## Determination of the biaxial strain in the (001) plane that gives SiGe2 (C2/m) a specified density

For SiGe2 (C2/m), the biaxial strain in the (001) plane is varied until the calculated density equals 4.37 g/cm³ within 0.01 g/cm³. All runs use SCAN in VASP. Only the following settings can be evaluated: -0.5, 0, +0.5 and +1 %.

An initial run is made at 0 % and gives 4.40 g/cm³.

With the result too high, the next setting is chosen on the side indicated by physics: stretching a crystal usually lowers its density. The run at +0.5 % returns 4.37 g/cm³.

The result agrees with the target of 4.37 g/cm³ within the tolerance, so no further runs are needed.